We seek the pressure at which Zr3HfO8 (P4/mmm) has a change in volume per atom of −1.694 %, to within 0.080 %, and we use r2SCAN+SOC in the unnamed plane-wave code to find it. The calculations cover only the settings 1.5, 3, 4.5 and 6 GPa.

A first calculation at 6 GPa returns −2.176 %.

An extreme setting starts the search, and its result falls short of the target. This leaves candidates on one side only. Among them, 3 GPa comes next and gives −1.119 %.

Drawing a straight line through the last two results, we expect the target at about 4.6 GPa. The nearest setting we can use is 4.5 GPa, which yields −1.655 %.

This lies within the tolerance, and the search ends after three runs.